You vary the biaxial strain in the (001) plane for NiPdGe2 (P2_1/m) until its strain normal to the plane comes to 3.99 % within 0.40 %. The calculations run in VASP 6.6.1 with LDA. For this task, you pick your runs from -3, -1.5, +1.5 and +3 % and from nothing else.

A first calculation at -1.5 % gives 1.94 %.
The current value is too low. From physics we know that a crystal that is stretched in a plane usually gets thinner across it, so -3 % is the sensible next choice. It yields 4.04 %.
This lies within the tolerance, so the search stops.
Between the runs, the value would hit exactly 3.99 % near -2.96 %.